Search among crystals of the CsCl type for a target maximum zone-centre phonon frequency without LO shift

The question was which of 10 crystals of the CsCl type came to a maximum zone-centre phonon frequency without LO shift of 100.4 cm⁻¹, within 6.0 cm⁻¹. Candidates were calculated one after the other with PBEsol in Quantum ESPRESSO 7.5. The bulk modulus of each candidate was already known from earlier calculations:

```
candidate  bulk modulus (GPa)
WMo                       305
RbCl                       20
GaRu                      228
ScCd                       78
YAg                        76
ZrZn                      120
BaHg                       29
RbI                        14
MnSi                      248
KBr                        19
```

For crystals of the CsCl type, earlier results showed bulk modulus and maximum zone-centre phonon frequency without LO shift rising together: where the bulk modulus was higher, the maximum zone-centre phonon frequency without LO shift was mostly higher as well. The candidates were chosen accordingly.

The first crystal calculated was GaRu, with a result of 223.2 cm⁻¹.

Too high, so a crystal with a lower bulk modulus was taken next: ScCd (bulk modulus 78 GPa). It gave 178.4 cm⁻¹.

Above target, so the search went to KBr, whose bulk modulus of 19 GPa is lower. Result: 92.4 cm⁻¹.

The last two results, joined by a straight line, placed the target near a bulk modulus of 24 GPa. The nearest candidate left, RbCl at 20 GPa, was run next and gave 101.2 cm⁻¹.

Its result lay within the tolerance, so this was the crystal looked for. The search ended after four runs.